# Finding the thickness of a film with (001) faces that gives Ti2CrN3 (Immm) its wanted density of states near the Fermi level

This search targets a density of states near the Fermi level of 0.391 states/eV per atom, within 0.003 states/eV per atom, for Ti2CrN3 (Immm). The variable is the thickness of a film with (001) faces, and PBEsol calculations in VASP supply each value. Only the settings 4.4, 8.8, 13.2 and 17.5 Å enter the calculations, so the answer must come from among them.

The first run, at 4.4 Å, gives 0.690 states/eV per atom. With the first run at the edge of the range and its value too high, every remaining candidate lies on one side. The search turns to 13.2 Å and obtains 0.392 states/eV per atom. The value now falls within the tolerance, which ends the search after two runs.